Choosing the biaxial strain in the (0001) plane that gives NiAs (NiAs type) a wanted mean nearest-neighbour distance

The task is to find the biaxial strain in the (0001) plane that gives NiAs (NiAs type) a mean nearest-neighbour distance of 2.442 Å. The result may differ from the target by 0.001 Å. Each run uses SevenNet-0 in SevenNet. We can run calculations at the following settings only: -2.4, -1.6, -0.8 and 0 %.

At 0 %, the first run gives 2.450 Å. At this point the value is too high. The relevant fact is that stretching a crystal usually moves its atoms apart. This points to −0.8 % as the next setting. The run gives 2.441 Å. That meets the target of 2.442 Å. No further runs are needed. Exactly 2.442 Å would lie at about −0.711 %. This follows from interpolating between the runs.